Which of 12 crystals of space group Immm has a bulk modulus of 235.6 GPa, within 10.0 GPa? We answer this by calculating the bulk modulus of one candidate after another with PBEsol in the unnamed plane-wave code. Earlier calculations give the mean nearest-neighbour distance for every candidate, as listed in the following table.

| candidate | mean nearest-neighbour distance (Å) |
|---|---|
| VCo2 | 2.47 |
| VCu2 | 2.44 |
| AlMo3 | 2.64 |
| Cd3Se2S | 2.74 |
| V3CN2 | 2.02 |
| ZrHf2MoPb2 | 2.93 |
| Y2Se3 | 2.82 |
| NaLi5CdBr8 | 2.73 |
| Hf3CN2 | 2.26 |
| Zr3CN2 | 2.29 |
| Ti3CN2 | 2.11 |
| Al2InFe3Co6 | 2.42 |

For crystals of space group Immm, earlier results indicate that the bulk modulus is mostly lower where the mean nearest-neighbour distance is larger. This trend guides the search.

1. The calculation begins with NaLi5CdBr8 and yields 23.7 GPa.
2. The value is too low. We therefore turn to Ti3CN2, whose mean nearest-neighbour distance is smaller at 2.11 Å, and obtain 290.1 GPa.
3. From the last two results, a linear estimate suggests a mean nearest-neighbour distance of about 2.24 Å. Among the remaining crystals, Hf3CN2 (2.26 Å) is closest, and its value is 271.6 GPa.
4. A straight line through the two most recent results meets the target at a mean nearest-neighbour distance near 2.55 Å. The nearest remaining candidate, VCo2 with 2.47 Å, gives 240.6 GPa.

It is the crystal that was looked for, and the search ends here.